At which pressure does the band gap of SiGeN2O (Cc) reach 3.76 eV, to within 0.01 eV? Calculations with AM05 in VASP answer the question. Before these calculations, the crystal structures were relaxed with PBE. The available runs cover 0, 2, 4 and 6 GPa and nothing in between.

We start at 0 GPa and obtain 3.60 eV. With the first run at an extreme setting already falling short, the search can move in one direction only. It continues with 2 GPa and obtains 3.70 eV. A linear estimate from the last two results points to about 3.2 GPa. We run the nearest available setting, 4 GPa, and get 3.76 eV. This result falls inside the tolerance, and the search stops here.